### Which of the crystals of space group R-3m that contain fluorine has the wanted density

Target: a density of 2.47 g/cm³, give or take 0.20 g/cm³. Candidates: 11 crystals of space group R-3m that contain fluorine. Method: PBE+D3(BJ) in CP2K, one crystal per run. The mean atomic mass of every candidate is already known:

```
candidate  mean atomic mass (u)
Rb4AsF                    72.63
K4AsF                     41.72
Ag4AsF                    87.57
CsIF2                     74.45
CsCuF2                    58.61
RbIF2                     62.59
NaIF2                     46.97
NaHF2                     15.50
Sr2NF                     52.06
Tl4AsF                   151.91
CsAgF2                    69.69
```

For crystals of space group R-3m that contain fluorine, earlier results point one way: a higher mean atomic mass mostly comes with a higher density. The choice of candidate follows this. The first run, for NaIF2, gives 3.53 g/cm³. Above target. Next is K4AsF, with a lower mean atomic mass of 41.72 u. Result: 2.37 g/cm³. That fits, so the search stops with this crystal after two runs.